### Which of the crystals that contain aluminium has the wanted melting point

Which of 13 crystals that contain aluminium has a melting point of 2085.37 K, within 50.00 K? The melting point is calculated with r2SCAN in VASP, one candidate at a time. Melting points come from a machine-learned potential, with a correction to r2SCAN. Previous work has computed the formation energy for each candidate. The table collects these values.

| candidate | formation energy (eV/atom) |
|---|---|
| AlNi (P2_13) | -0.66 |
| TiAl (Cmcm) | -0.40 |
| Al3Pd2 (P-3m1) | -0.82 |
| Al3Ni2 (P-3m1) | -0.65 |
| HfAl3 (I4/mmm) | -0.44 |
| LiAl (Fd-3m) | -0.21 |
| Al3Cu2 (P-3m1) | -0.19 |
| AlRu (CsCl type) | -0.73 |
| AlNi (CsCl type) | -0.70 |
| AlP (zinc blende) | -0.75 |
| Al2Au (antifluorite) | -0.49 |
| Al2Pt (antifluorite) | -0.98 |
| LaAl2 (cubic Laves) | -0.55 |

Among crystals that contain aluminium, a higher formation energy usually goes with a lower melting point. The search uses this as a guide.

1. We start with AlP. The calculation gives 2243.59 K.
2. That is too high, so the next candidate should have a higher formation energy. The choice is Al3Ni2, whose formation energy is -0.65 eV/atom. It gives 1727.81 K.
3. Following a straight line through the last two points leads to a formation energy of about -0.72 eV/atom. Among the remaining crystals, AlRu is closest, at -0.73 eV/atom. It yields 2609.10 K.
4. A straight line through the last two results puts the target at a formation energy of about -0.68 eV/atom. Of the candidates left, AlNi (CsCl type) comes nearest, at -0.70 eV/atom. It gives 2069.73 K.

The result falls within the tolerance. This is the crystal the search set out to find.